This part searches for a value of the pressure that brings the band gap of Hf3TiO8 (P2/m) to 2.790 eV. Results within 0.005 eV count as a match. The method is r2SCAN, and the program is GPAW. Runs are possible only at the following settings: 0, 1.5, 3 and 6 GPa.

At 0 GPa, the first run gives 2.740 eV. The first result, taken at the outermost setting, was under the target. The search can only move one way from there, so 1.5 GPa followed, giving 2.765 eV. I drew a straight line through the last two results. It meets the target at about 3.0 GPa. The nearest setting is 3 GPa, which gives 2.790 eV. This is within the tolerance. The search is complete.